### Finding the right biaxial strain in the (0001) plane for a chosen volume per atom in LaYH6O6 (P-6)

We want the biaxial strain in the (0001) plane at which LaYH6O6 (P-6) has a volume per atom of 9.593 Å³, to within 0.030 Å³, and we find it with MS2 calculations in VASP 6.6.1. The choice is limited to the settings that can actually be calculated, namely -2.4, -1.2, 0, +1.2 and +2.4 %.

The search opens at 0 %, with a result of 9.294 Å³. With the current value too low, we can use a simple physical fact. Stretching a crystal usually gives it more volume. Following this, the search moves to +1.2 % and obtains 9.437 Å³. On a straight line through the last two points, the target sits at about +2.5 %. The closest setting available is +2.4 %, with a result of 9.588 Å³. With this result inside the tolerance, the search is complete after three runs.